## Selecting among crystals that contain indium by Young's modulus

This section looks for one among 13 crystals that contain indium with a Young's modulus of 165 GPa, within 7 GPa. Candidates are calculated one at a time with PET-OMat-S in UPET 0.3.1. Below, the mean nearest-neighbour distance of each candidate is given. All values stem from earlier calculations.

<table>
<tr><th>candidate</th><th>mean nearest-neighbour distance (Å)</th></tr>
<tr><td>In8As5P3 (Amm2)</td><td>2.621</td></tr>
<tr><td>ScGa2InN4 (Pm)</td><td>2.009</td></tr>
<tr><td>ScAl2In3N6 (Cm)</td><td>2.003</td></tr>
<tr><td>Ga2InP3 (P6_3mc)</td><td>2.416</td></tr>
<tr><td>AlInAu2O4 (R-3m)</td><td>2.072</td></tr>
<tr><td>Cr6InSi (Pm-3)</td><td>2.212</td></tr>
<tr><td>AlGaInSb3 (Imm2)</td><td>2.733</td></tr>
<tr><td>Cr4GaInC2 (P-6m2)</td><td>2.174</td></tr>
<tr><td>YSc6InN8 (C2/m)</td><td>2.254</td></tr>
<tr><td>LiInCdNi (F-43m)</td><td>2.762</td></tr>
<tr><td>AlGa3In2Sb6 (Cm)</td><td>2.723</td></tr>
<tr><td>AlIn3Co2Ni2 (I4mm)</td><td>2.625</td></tr>
<tr><td>ScInN2 (P-6m2)</td><td>2.169</td></tr>
</table>

Earlier work on crystals that contain indium gives a rule. A larger mean nearest-neighbour distance mostly means a lower Young's modulus. The search follows this rule.

The search begins with AlGa3In2Sb6, which gives 58 GPa. Since this is too low, Ga2InP3 is chosen next. Its mean nearest-neighbour distance, 2.416 Å, is smaller. It gives 99 GPa. The value is too low. So the search moves to a smaller mean nearest-neighbour distance. The next candidate is ScInN2 (2.169 Å), which gives 164 GPa. This crystal is the one sought. The search took three runs.